Matching a desired transverse speed of sound within crystals of space group Pmm2 that contain selenium

We search 8 crystals of space group Pmm2 that contain selenium for a transverse speed of sound of 2.24 km/s within 0.04 km/s. The transverse speed of sound of each candidate is calculated separately with PET-OMAD-S in UPET 0.3.1.

The volume per atom of each candidate is known from earlier calculations. The values are listed below.

| candidate | volume per atom (Å³) |
|---|---|
| In3AgSbAsSe2 | 29.301 |
| CdHgTeSe | 31.392 |
| BeCdTeSe | 24.763 |
| Cd2Hg2Te2SeS | 30.423 |
| MgZn5Se6 | 22.971 |
| ZnCdTeSe | 27.993 |
| BeCdSeS | 20.379 |
| Mg2Hg2Te2SeS | 29.517 |

We rely on a trend found in earlier results for crystals of space group Pmm2 that contain selenium. A larger volume per atom there mostly comes with a lower transverse speed of sound. This trend informs which candidate to try.

The search starts with CdHgTeSe, which gives 1.36 km/s. The result is below the target. A smaller volume per atom is chosen next: MgZn5Se6, with 22.971 Å³, which gives 2.24 km/s. This crystal is the one that was sought. Its value matches the target of 2.24 km/s within the tolerance.